## Results of the density search over crystals of space group C2/m that contain oxygen

The question was which of 13 crystals of space group C2/m that contain oxygen has a density of 4.73 g/cm³, within 0.20 g/cm³. I calculated the density one candidate at a time with r2SCAN in the unnamed code. Below is the mean atomic mass of each candidate, which was known beforehand.

```
candidate   mean atomic mass (u)
MgTa2O6                       54
NaCrO2                        27
Ca2MgHg3O6                    67
MgV2O6                        25
LiNbO3                        30
MgNb2O6                       34
Pb2SO5                        66
ZnCdHgO3                      71
YSc2Cu3O6                     39
Mg2CdHg3O6                    72
MgZn3O4                       36
GdGaO3                        55
Cd2Bi2O7                      69
```

Among crystals of space group C2/m that contain oxygen, a higher mean atomic mass has mostly gone with a higher density in earlier results. That steered which candidate I picked next. Starting with Ca2MgHg3O6, I got a density of 7.01 g/cm³. The value was above the target. Going to a lower mean atomic mass meant YSc2Cu3O6, at 39 u, which gave 4.76 g/cm³. This one fits, and the search ended after two runs.